**Searching crystals of space group C2 for a target band gap**

Which of 14 crystals of space group C2 reaches a band gap of 0.780 eV, within 0.100 eV? We answer by computing candidates in turn with PBE in VASP 6.6.1.

For guidance, the known mean atomic mass of each candidate appears below.

| candidate | mean atomic mass (u) |
|---|---|
| Si2SnS6 | 41 |
| Ga5Sb2As3 | 82 |
| MgSc4HfIn2O12 | 40 |
| Cd4CuAuSn4 | 118 |
| Mg2SiSnAs4 | 62 |
| Al3B5N8 | 15 |
| Mg2Cd2P2BrCl | 56 |
| SrAg4PbO4 | 79 |
| GeC2O6 | 21 |
| Si2Se3S | 54 |
| BaNaAgSnSe4 | 88 |
| AlInTeS | 75 |
| SiGeSn2O8 | 39 |
| Al3SbAs2O12 | 30 |

Earlier results for crystals of space group C2 show that a higher mean atomic mass mostly goes with a smaller band gap. This trend guides the choice of candidates.

We compute GeC2O6 first and obtain 4.097 eV. The result is too high. We therefore pick a crystal with a higher mean atomic mass: BaNaAgSnSe4, at 88 u. It gives 0.684 eV. This crystal is therefore the one sought, and the search ends.